Pressure needed for Si3N4 (I-43d) to reach a target minimum direct gap

Calculations with PBEsol in Quantum ESPRESSO were run to find the pressure that brought the minimum direct gap of Si3N4 (I-43d) to 4.154 eV within 0.004 eV. Only the settings 0, 2, 4, 6 and 8 GPa were available for runs.

A first calculation at 6 GPa returned 4.197 eV. The first value was above the target. A probe at 4 GPa was made next and yielded 4.175 eV. A straight-line estimate through the last two results gave roughly 2.1 GPa. Rounded to the nearest available setting, 2 GPa, this yielded 4.153 eV. This was within the tolerance, and the search ended after three runs.